Crystals that contain selenium: selection by formation energy

Search across 12 crystals that contain selenium. Target formation energy: -0.5296 eV/atom ± 0.0300 eV/atom. Each candidate is run with PBE in the unnamed code. Volume per atom of the candidates, from earlier calculations:

```
candidate	structure	volume per atom (Å³)
SnSe2	I-42d	34.597
HgSn2Te2Se	P3m1	29.845
Cd2SeS	Pmc2_1	27.835
Ge2Se6C	C222	31.015
ZnHg3Se4	P-43m	28.728
Be3CdHgSe5	Imm2	21.821
ZnCd3Hg2Se5S	P3m1	28.437
Mg2Zn2TeSe3	P3m1	26.858
Cd5Hg2Te6Se	Imm2	35.395
ZnCd2HgSe4	Pc	28.273
GaAgSe2	I-42d	25.732
Mg3Cd3Se2S4	P3m1	25.806
```

The choice follows a trend seen before in crystals that contain selenium. A larger volume per atom there mostly means a higher formation energy.

1. First candidate: ZnCd3Hg2Se5S. Formation energy: -0.4746 eV/atom.
2. The result is above target, so ZnCd2HgSe4, with a smaller volume per atom of 28.273 Å³, is next. It gives -0.5313 eV/atom.

The result is close enough to -0.5296 eV/atom, so this crystal is the one. Search finished.